Finding a crystal with a given minimum direct gap among crystals of four elements

The target is a minimum direct gap of 3.1 eV, with a tolerance of 0.2 eV, and the candidates are 15 crystals of four elements. Their minimum direct gap is calculated one by one with r2SCAN in GPAW. All structures entering these calculations had previously been relaxed with PBEsol.

Each candidate's mean atomic mass is known from the outset and is listed below.

| candidate | structure | mean atomic mass (u) |
|---|---|---|
| ScBiTeO2 | I4mm | 82.71 |
| Ba2SrHf3O9 | Cmmm | 69.45 |
| PdPtSe2S2 | P2_1/c | 87.26 |
| Cd2HgTe2Se | P3m1 | 126.60 |
| ZrSnPb2O6 | P4mm | 72.03 |
| HfZn2SiO6 | R3 | 43.33 |
| LuAl2GaO6 | R3 | 39.47 |
| LaLuAl2O6 | Imm2 | 46.38 |
| Al2GaAs2P | P3m1 | 50.75 |
| BaTiSO2 | Pmm2 | 49.85 |
| Zn2Sn2SeS3 | P3m1 | 67.92 |
| MgCdSeS | Pmm2 | 61.94 |
| Al4Ga2SbAs5 | P3m1 | 61.98 |
| Sr2HfTiO6 | P4/m | 49.76 |
| Na2BiSbO6 | R3 | 47.27 |

Earlier results suggest a useful rule for crystals of four elements: where the mean atomic mass is higher, the minimum direct gap is mostly smaller. The search followed this rule in choosing candidates. For MgCdSeS, the first candidate, the minimum direct gap is 2.2 eV. The value falls short of the target, and the search therefore moves to a lower mean atomic mass. For Sr2HfTiO6, with a mean atomic mass of 49.76 u, the result is 3.2 eV. This value meets the target within the tolerance, so this crystal is the one being looked for.